# Adjusting the biaxial strain in the (001) plane to reach a set mean nearest-neighbour distance in NiPtGe2 (P2_1/m)

The biaxial strain in the (001) plane at which the mean nearest-neighbour distance of NiPtGe2 (P2_1/m) attains 2.3943 Å, within 0.0008 Å, was located by means of PBEsol calculations in VASP 6.6.1. Runs are available at -1.5, -0.75, 0, +0.75 and +1.5 % and at no other settings.

The search started at 0 %, where the value obtained was 2.3904 Å. The current result was too low, and given that stretching a crystal usually moves its atoms apart, the appropriate next setting was +0.75 %. This run returned 2.3945 Å. With this value inside the tolerance, the search was concluded. An interpolation between the runs indicates that 2.3943 Å itself would be obtained at roughly +0.713 %.